Which of 10 crystals that contain cadmium has an effective electron mass of 0.066 mₑ, within 0.006 mₑ? We calculated the effective electron mass with GLLB-SC in GPAW, one candidate at a time. The structures entering these calculations had been optimized with PBEsol. Values of the band gap from earlier calculations are collected for all candidates in the following table.

```
candidate           band gap (eV)
Be3CdSeS3 (P3m1)             3.64
Zn3CdTe4 (Cm)                1.75
ZnCd2HgS4 (P-4m2)            1.78
CdHgS2 (Pmn2_1)              1.12
Zn3CdSeS3 (Pm)               2.89
MgCd3TeSe3 (P3m1)            1.60
SrCdSbF (P4/nmm)             1.13
Cd6TeSeS4 (R3)               1.80
ZnCd2HgSe4 (P-4m2)           0.87
ZnCd2HgTe4 (P-4m2)           0.89
```

For crystals that contain cadmium, earlier results indicate that the effective electron mass is mostly larger where the band gap is larger. The search made use of this relation.

The search started with SrCdSbF, whose effective electron mass comes out as 0.205 mₑ.

Since the result is too high, ZnCd2HgSe4, whose band gap is smaller at 0.87 eV, was calculated next, giving 0.066 mₑ.

This agrees with the target of 0.066 mₑ within the tolerance, so this crystal is the one sought, identified after two runs.